Among 13 crystals of three elements, we look for one with a bulk modulus within 4.0 GPa of 87.5 GPa. Calculations with PET-MAD-S 1.6 in UPET 0.3.1 are run for one candidate at a time.

The table below lists the volume per atom of every candidate, taken from earlier calculations.

```
candidate  structure  volume per atom (Å³)
Al3InAs4       P-43m                  24.2
La2PN           R-3m                  22.0
GaW4Te8        F-43m                  25.1
GaAlAs2          R3m                  22.9
Ga4In3As7        R3m                  25.2
TaWGe4        P4/mmm                  15.5
Pb6Te5Se        P2/m                  34.2
Ag4SbAs         P4mm                  19.7
TiAl2Ag       P4/mmm                  16.1
ScGaAs2         R-3m                  19.8
Si3Ge2Sn3         Cm                  26.2
In5As3P2         R3m                  27.3
Hf3WSi2           C2                  17.2
```

Among crystals of three elements, a larger volume per atom mostly goes with a lower bulk modulus, according to earlier results. We use this to choose the next candidate.

The first candidate is Al3InAs4, with a bulk modulus of 64.0 GPa.

Since the value is too low, we choose ScGaAs2, whose volume per atom is smaller, at 19.8 Å³. Its result is 88.6 GPa.

This is the crystal we were looking for, so the search ends here.